Among 9 crystals of space group Aem2 that contain selenium, the aim was a formation energy of -0.7693 eV/atom to within 0.0200 eV/atom. Each candidate was calculated in turn with PET-OMAD-S in UPET.

The mean atomic mass was already known for each candidate and is listed below.

```
candidate	mean atomic mass (u)
CdCu2SnSe4	84
Li2HgSiSe4	70
Ga2CuAgSe4	78
Hg2GeSe4	113
CdCu2SnTeSe3	90
ZnAl2Se4	62
Mg4Te2SeS	58
ZnAu2SnSe4	112
ZnCd2HgSe2S2	89
```

In earlier results for crystals of space group Aem2 that contain selenium, the formation energy was mostly higher when the mean atomic mass was higher. The candidates were chosen with this in mind.

The first candidate was Mg4Te2SeS, with a formation energy of -1.0561 eV/atom. Too low: the next choice was Ga2CuAgSe4, whose mean atomic mass was higher at 78 u. The result was -0.3912 eV/atom. The linear estimate pointed to a mean atomic mass of about 67 u. Among the remaining candidates, Li2HgSiSe4 was nearest with 70 u, and it gave -0.7097 eV/atom. The value exceeded the target, so we moved to a lower mean atomic mass and took ZnAl2Se4 (62 u), which gave -0.7800 eV/atom. This was the crystal being looked for, and the search ended there.